**Biaxial strain in the (001) plane and the Fermi velocity of GaCo (CsCl type)**

Calculations with PBEsol in VASP show at which biaxial strain in the (001) plane the Fermi velocity of GaCo (CsCl type) comes to 3.0 ×10⁵ m/s, within 0.1 ×10⁵ m/s. Only the settings -4.5, -3, -1.5 and 0 % are available for runs.

The search begins at 0 %, with a result of 2.7 ×10⁵ m/s. The search started from an extreme setting. That run gave a value that was too low. All remaining settings therefore lie on one side. The next choice was -3 %, which gave 3.6 ×10⁵ m/s.

The last two runs suggest, on a straight line, about -1.0 %. So the next run is at -1.5 %, the nearest setting. It gives 3.0 ×10⁵ m/s. This meets the target of 3.0 ×10⁵ m/s within the tolerance. The search ends after three runs.

The runs are collected below in the order in which they were done.

| strain (%) | mean Fermi velocity (×10⁵ m/s) |
|---|---|
| 0 | 2.7 |
| -3 | 3.6 |
| -1.5 | 3.0 |